Calculations with SevenNet-0 in SevenNet, one candidate at a time, should find which of 13 crystals that contain phosphorus has a shear modulus of 23 GPa within 1 GPa.

Earlier calculations provide the following values of the volume per atom for the candidates.

| candidate | volume per atom (Å³) |
|---|---|
| Ga6Sb2AsP3 (Pm) | 23.8 |
| GaIn4As4P (Imm2) | 27.6 |
| AsP2N5 (Cm) | 10.3 |
| AlGa3In2P6 (P3m1) | 22.6 |
| LaGdP2O8 (I-4m2) | 13.4 |
| Al5Ga3SbP7 (Cm) | 21.7 |
| In6P5N (C222) | 24.3 |
| Y2TaP3O (Immm) | 20.3 |
| LiZnPO4 (Pnma) | 10.5 |
| Al3GaIn2P6 (P31m) | 22.5 |
| In6SbAsP4 (C222) | 28.5 |
| Ga4Sb3P (P-43m) | 27.4 |
| Sr5P3O12 (P-1) | 13.0 |

Among crystals that contain phosphorus, a larger volume per atom mostly goes with a lower shear modulus, as earlier results show. The search uses this to choose its candidates.

The first candidate, LaGdP2O8, gives 40 GPa. A larger volume per atom should bring the value down, so we try Y2TaP3O (20.3 Å³) and find 36 GPa. This is too high, so the next candidate has a larger volume per atom: In6P5N, with 24.3 Å³. It gives 23 GPa. So the search ends here, with the crystal it looks for.